For TiPbTeO2 (I4mm), at which pressure does the mean nearest-neighbour distance come to 2.257 Å within 0.004 Å? This is settled by PBEsol calculations in VASP 6.6.1. Runs can only be done at 0, 5, 10 and 20 GPa. Nothing in between is available.

A first calculation at 5 GPa comes out at 2.281 Å. Current result too high. Physically, pressure usually brings the atoms closer together. That points towards 10 GPa, which returns 2.258 Å. Inside the tolerance, so no further runs are needed. Two runs in all.